Finding the biaxial strain in the (001) plane that gives Ta3N5 (Cmcm) its wanted band gap

Calculations with PBE in VASP 6.6.1 tell us at which biaxial strain in the (001) plane the band gap of Ta3N5 (Cmcm) equals 1.150 eV within 0.010 eV. The available runs use -3.6, -2.4, -1.2 and 0 %, and nothing lies in between.

A first run at 0 % returns 1.217 eV. The search starts at the end of the available range, but the value there is too high. As a result, every remaining candidate lies on one side, and -1.2 % comes next. It yields 1.151 eV. This lies within the tolerance, so the search stops after two runs.